**Screening crystals with the antifluorite structure for a target maximum zone-centre phonon frequency without LO shift**

Using CP2K 2026.2 with PBE, 11 crystals with the antifluorite structure are screened one at a time for a maximum zone-centre phonon frequency without LO shift of 111.3 cm⁻¹, within 7.0 cm⁻¹. Earlier calculations give the bulk modulus for every candidate, as listed below.

```
candidate,bulk modulus (GPa)
Ga2Pt,110
Ti2Ni,121
Al2Ru,125
Al2Au,107
Zn2Pt,104
Co2P,225
Al2Cu,94
Al2Pt,130
In2Pt,91
Pd2Si,157
Hg2Pt,83
```

Guided by earlier results for crystals with the antifluorite structure, where a higher bulk modulus mostly came with a higher maximum zone-centre phonon frequency without LO shift, the search picks candidates accordingly. First up is Co2P, at 401.3 cm⁻¹. Too high. Moving to a lower bulk modulus, the next candidate is Al2Cu (94 GPa), which gives 274.4 cm⁻¹. The value is above target. A lower bulk modulus should help, so Hg2Pt (bulk modulus 83 GPa) was run next and gives 106.6 cm⁻¹. Target of 111.3 cm⁻¹ met. This crystal is the one the search was after.